The task is to find a crystal with a band gap of 0.477 eV, within 0.060 eV, among 12 crystals that contain indium. Calculations run one by one with HLE17 in VASP 6.6.1. Structures come from an earlier relaxation with r2SCAN.

Each candidate's mean atomic mass is known in advance:

```
candidate              mean atomic mass (u)
Sc2GaIn2N5 (R-3m)                        46
GaIn3P4 (P3m1)                           67
AlGa2In2P5 (R3m)                         55
AlIn2BiAs2 (Cm)                         103
GaIn3As4 (P3m1)                          89
Al3GaInN5 (R3m)                          34
InCuSe2 (I-42d)                          84
TaInPt (half-Heusler)                   164
InTlSe2 (R3m)                           119
GaIn3N4 (P3m1)                           59
GaIn4N5 (R-3m)                           60
In4AgAu3O8 (Imm2)                        80
```

Guide for this search: among crystals that contain indium, those with a higher mean atomic mass mostly have a smaller band gap. This comes from earlier results.

The first candidate is Al3GaInN5. Its band gap comes out as 1.475 eV.

The value is too high, so the search moves to a higher mean atomic mass. GaIn3As4 has 89 u, and its result is 0.000 eV.

By a straight line through the last two points, the target lies at a mean atomic mass of about 71 u. The next pick is GaIn3P4 (67 u), which gives 0.860 eV.

Linear estimate: mean atomic mass about 77 u. Closest left: In4AgAu3O8, at 80 u. Value: 0.604 eV.

Linear estimate from the last two results: mean atomic mass of about 86 u. Nearest remaining candidate: InCuSe2, 84 u. Result: 0.462 eV.

This crystal fits. The search is complete after five runs.